The task: find, among 14 crystals that contain indium, a crystal whose maximum zone-centre phonon frequency without LO shift is 251.0 cm⁻¹, within 20.0 cm⁻¹. Each candidate gets its own revPBE calculation in SIESTA.

We already know the mean atomic mass of every candidate, as the table shows.

```
candidate,mean atomic mass (u)
InAlN2 (P3m1),42
InAu2 (P6_3/mmc),170
YIn2N3 (P-3m1),60
GaIn3N4 (P-43m),59
InBN2 (P-4m2),38
InAlN2 (P-4m2),42
In2O3 (R-3c),56
ScInN2 (R-3m),47
ScAlIn2O4 (P-3m1),46
ScInN2 (P-4m2),47
InN (rock salt),64
InP (zinc blende),73
Zr2InNiAu (Cmmm),111
RbZr2InO6 (I-42m),48
```

The choice follows a trend seen in earlier results for crystals that contain indium. Those with a higher mean atomic mass mostly have a lower maximum zone-centre phonon frequency without LO shift.

We begin the search with InAlN2 (P-4m2) and obtain 607.2 cm⁻¹.

We need a lower value, so we choose InP, with a higher mean atomic mass of 73 u. Its result is 284.0 cm⁻¹.

Too high. A higher mean atomic mass should help, so we try Zr2InNiAu (111 u) and get 254.7 cm⁻¹.

This crystal meets the requirement, and we end the search.